**Finding the pressure that gives H2C9S2N2Cl2 (P-1) a set band gap**

The task was to find the pressure that brought the band gap of H2C9S2N2Cl2 (P-1) to 1.187 eV, within 0.009 eV. Calculations were done with PBEsol+D3 in SIESTA. Structural relaxation had been done separately, with HSE06+D3. Only the settings 0, 0.5, 1, 1.5 and 2 GPa were accessible to the calculations.

Starting at 0 GPa, we obtained 1.272 eV.

With the first run at one end of the range and its value too high, the remaining settings all lay on one side. We ran 0.5 GPa next and obtained 1.192 eV.

This met the target of 1.187 eV within the tolerance after two runs in total.